**Matching the strain normal to the plane of MoN (WC type) to a target value through the biaxial strain in the (0001) plane**

Calculations with PBEsol in VASP 6.6.1 are used to find the biaxial strain in the (0001) plane at which MoN (WC type) has a strain normal to the plane of -1.8 %, to within 0.2 %. No settings other than -3, -1.5, +1.5 and +3 % were considered in the runs.

A first run at -1.5 % gives 1.0 %. It is known that a crystal that is stretched in a plane usually gets thinner across it. As the current value is too high, +3 % is run next and gives -1.8 %. With this, the tolerance is satisfied. In total, two runs were made.